Using r2SCAN in the unnamed code, we will calculate the minimum direct gap of 12 crystals of space group Pmc2_1 one by one until we find one at 1.0 eV, allowing a deviation of 0.1 eV. The table below collects the mean nearest-neighbour distance for all candidates, known from earlier calculations.

```
candidate   mean nearest-neighbour distance (Å)
K2SrCdSb2                                  3.20
GaInAsP                                    2.43
ZnBeTe2                                    2.50
CaAlNO                                     1.94
AlInP2                                     2.41
NaInSnO4                                   2.11
LiInSnO4                                   2.00
MgZnO2                                     1.96
ZnAlNO                                     1.86
WSnO5                                      1.84
TiGeO4                                     1.81
Na2SrCdSb2                                 3.09
```

What do earlier results for crystals of space group Pmc2_1 tell us? Mostly, a larger mean nearest-neighbour distance goes together with a smaller minimum direct gap, and we will let this guide the choice.

1. First on the list is CaAlNO, which gives a minimum direct gap of 2.8 eV.
2. Because the result is too high, we choose Na2SrCdSb2, whose mean nearest-neighbour distance of 3.09 Å is larger. Its result is 0.6 eV.
3. This is too low, so a crystal with a smaller mean nearest-neighbour distance is taken next: GaInAsP, with 2.43 Å. It gives 1.0 eV.

This crystal matches the target, which ends the search after three runs.